We look among 15 crystals that contain arsenic for one with an estimated Vickers hardness of 6.15 GPa, within 0.10 GPa. The estimated Vickers hardness is calculated with r2SCAN in the unnamed code, one candidate after another. As a starting point, earlier calculations supply the mean nearest-neighbour distance of each candidate, summarised below.

| candidate | mean nearest-neighbour distance (Å) |
|---|---|
| Al2AsP (P3m1) | 2.40 |
| Ga5InAs6 (P3m1) | 2.47 |
| Ga3InAs4 (P-43m) | 2.49 |
| Al2SbAs (P-4m2) | 2.54 |
| AlInAs2 (I-42d) | 2.51 |
| Al2In2Sb3As (Amm2) | 2.64 |
| Al2AsP (Pmn2_1) | 2.39 |
| Ga5AsP3N (Imm2) | 2.27 |
| Al2In2SbAs3 (Pm) | 2.53 |
| GaInAs2 (P3m1) | 2.51 |
| Ga3AlAs4 (P-4m2) | 2.45 |
| Ga5AsP4 (I-4) | 2.37 |
| GaInAs2 (R3m) | 2.50 |
| In3AsP2 (Imm2) | 2.57 |
| Al6Sb3As2P (P3m1) | 2.51 |

To guide the choice, we rely on earlier results for crystals that contain arsenic: in these, a larger mean nearest-neighbour distance is mostly found together with a lower estimated Vickers hardness.

The search opens with Ga5AsP4, which gives 8.43 GPa. Too high. Following the rule of thumb, we move to a larger mean nearest-neighbour distance and calculate Al2In2SbAs3 (2.53 Å), which gives 5.04 GPa. Drawing a straight line through the last two results, we expect the target near a mean nearest-neighbour distance of 2.48 Å. The closest remaining candidate is Ga5InAs6 (2.47 Å), which yields 6.42 GPa. A linear estimate based on the last two points places the target at a mean nearest-neighbour distance of roughly 2.48 Å. We therefore calculate Ga3InAs4, whose mean nearest-neighbour distance of 2.49 Å is closest, and obtain 6.21 GPa. This value lies within the tolerance of the target, so this crystal is the one we were looking for.